The question here is which of 9 crystals that contain nitrogen has a longitudinal speed of sound of 8.23 km/s, within 0.07 km/s. The longitudinal speed of sound was calculated with PBEsol in the unnamed code, for one candidate at a time. Below, the candidates are listed together with their volume per atom from earlier calculations.

| candidate | structure | volume per atom (Å³) |
|---|---|---|
| Ge3Sn3N8 | Imm2 | 11.6 |
| ZrTi2N | Cmmm | 14.7 |
| Si6GeSn5N16 | P1 | 13.0 |
| TaNb3CN3 | P3m1 | 13.0 |
| TaNbN2 | Amm2 | 10.4 |
| Zr3CN2 | P-3m1 | 12.1 |
| TiVN | P4/nmm | 10.8 |
| Si3Ge3N8 | Cc | 11.5 |
| TaNb2CN2 | Amm2 | 10.8 |

Earlier results for crystals that contain nitrogen show that those with a larger volume per atom mostly have a lower longitudinal speed of sound. We use this to guide the choice of candidates.

A first calculation for Si6GeSn5N16 gives 7.15 km/s.

This is below the target, so we turned to Si3Ge3N8, whose volume per atom of 11.5 Å³ is smaller. Its result is 8.94 km/s.

The linear estimate based on the last two results is a volume per atom of about 12.1 Å³. We therefore calculated Zr3CN2, whose volume per atom of 12.1 Å³ is the closest among those left, and obtained 8.21 km/s.

That matches the target of 8.23 km/s, so this is the crystal sought, found after three runs.